# Searching films with (111) faces for a target work function

Among 10 films with (111) faces, the workflow searches for one with a work function of 4.554 eV within 0.050 eV. The work function is obtained from PBEsol calculations in the unnamed code, one candidate at a time. The table below lists the mean nearest-neighbour distance of each candidate, taken from earlier calculations.

```json
[
  {"candidate": "VNi2Si3(111)", "crystal structure": "–", "film": "12 Å, V at the surface", "mean nearest-neighbour distance (Å)": 2.30},
  {"candidate": "NaPb3(111)", "crystal structure": "Cu3Au type", "film": "14.0 Å", "mean nearest-neighbour distance (Å)": 3.35},
  {"candidate": "YSn3(111)", "crystal structure": "Cu3Au type", "film": "8.1 Å", "mean nearest-neighbour distance (Å)": 3.18},
  {"candidate": "Ag(111)", "crystal structure": "fcc", "film": "16.4 Å", "mean nearest-neighbour distance (Å)": 2.86},
  {"candidate": "ScAl3(111)", "crystal structure": "Cu3Au type", "film": "14.1 Å", "mean nearest-neighbour distance (Å)": 2.85},
  {"candidate": "MnBe3(111)", "crystal structure": "Cu3Au type", "film": "5.6 Å", "mean nearest-neighbour distance (Å)": 2.20},
  {"candidate": "PdRu3(111)", "crystal structure": "Cu3Au type", "film": "17.5 Å", "mean nearest-neighbour distance (Å)": 2.63},
  {"candidate": "Fe2Ni3Pt3(111)", "crystal structure": "–", "film": "8 Å, Pt at the surface", "mean nearest-neighbour distance (Å)": 2.45},
  {"candidate": "Sn(111)", "crystal structure": "fcc", "film": "11.2 Å", "mean nearest-neighbour distance (Å)": 3.28},
  {"candidate": "GaFe3(111)", "crystal structure": "Cu3Au type", "film": "6.2 Å", "mean nearest-neighbour distance (Å)": 2.49}
]
```

For films with (111) faces, earlier results indicate that the work function is mostly smaller where the mean nearest-neighbour distance is larger. The search uses this to decide which candidate to try.

1. The first calculation is for MnBe3(111). Its work function comes out as 5.155 eV.
2. Since the value is too high, a candidate with a larger mean nearest-neighbour distance is chosen next. This is PdRu3(111), whose mean nearest-neighbour distance is 2.63 Å, and its result is 5.159 eV.
3. Contrary to the rule of thumb, PdRu3(111) lies further from the target than the previous candidate. This shows that the mean nearest-neighbour distance is not the only factor, and the search goes on. Because the value is too high, the search turns to YSn3(111), which has a larger mean nearest-neighbour distance (3.18 Å). The calculation gives 4.082 eV.
4. By a straight line through the two latest results, the target lies near a mean nearest-neighbour distance of 2.94 Å. So next is Ag(111), at 2.86 Å: 4.521 eV.

This crystal is the one that was looked for, so the search ends here.